This search looks for a crystal among 12 crystals of space group Imm2 whose minimum direct gap comes to 1.807 eV, to within 0.080 eV. Each is calculated in turn with r2SCAN in the unnamed plane-wave code.

Mean nearest-neighbour distance of the candidates, from earlier calculations:

| candidate | mean nearest-neighbour distance (Å) |
|---|---|
| Ba3In2S3O3 | 2.4183 |
| ZnCd2Te3 | 2.7135 |
| ScGa2N3 | 1.9718 |
| Sc3AlGaN5 | 2.1314 |
| Ag2GeTeS2 | 2.3906 |
| ZnCd2S3 | 2.4060 |
| K4HfCS6 | 2.3837 |
| Ga2In3As5 | 2.5223 |
| MgCd2SeS2 | 2.4993 |
| Cd4HgTe4Se | 2.7680 |
| Al2Ga2InP5 | 2.3885 |
| Al4GaSb5 | 2.6682 |

The choice follows a trend seen before in crystals of space group Imm2. A larger mean nearest-neighbour distance there mostly means a smaller minimum direct gap. Starting with K4HfCS6, the minimum direct gap comes out as 2.376 eV. Result too high. Next candidate Ga2In3As5, mean nearest-neighbour distance 2.5223 Å, larger than before. Result 0.249 eV. Straight-line estimate for mean nearest-neighbour distance: 2.4208 Å. Of the remaining crystals, Ba3In2S3O3 (2.4183 Å) comes closest. Result 1.363 eV. A straight line through the last two results puts the target at a mean nearest-neighbour distance of about 2.3768 Å. Closest remaining: Al2Ga2InP5 (2.3885 Å), giving 1.742 eV. This crystal meets the target within tolerance. The search stops here.